A search among crystals of two elements for a given band gap

To find a crystal among 13 crystals of two elements whose band gap equals 2.08 eV within 0.10 eV, we calculated the band gap candidate by candidate using PBEsol+D3 in SIESTA.

Each candidate's mean atomic mass was known beforehand and is given in the table below.

```
candidate    structure  mean atomic mass (u)
CdCl2             R-3m                 61.10
AlP        zinc blende                 28.98
InS               Pnnm                 73.44
GaN           wurtzite                 41.87
InSe               R3m                 96.90
Cu2O             Pn-3m                 47.70
SnO2            P6_422                 50.24
SiS2              Ibam                 30.74
Si3N4            I-43d                 20.04
SrSe         rock salt                 83.30
BeO           P4_2/mnm                 12.51
Ga2O3             C2/m                 37.49
GaAs          wurtzite                 72.32
```

For crystals of two elements, a higher mean atomic mass has mostly been found alongside a smaller band gap in earlier results, which informed the order in which candidates were examined.

1. The initial calculation, for Si3N4, gives 3.87 eV.
2. The value exceeds the target, and we therefore selected GaN, whose mean atomic mass of 41.87 u is higher. Its calculation gives 1.95 eV.
3. A straight line through the last two results puts the target at a mean atomic mass of about 40.39 u. Of the candidates left, Ga2O3 comes nearest, with 37.49 u. It gives 2.11 eV.

Its value matches the target of 2.08 eV within the tolerance, so this is the crystal that was sought.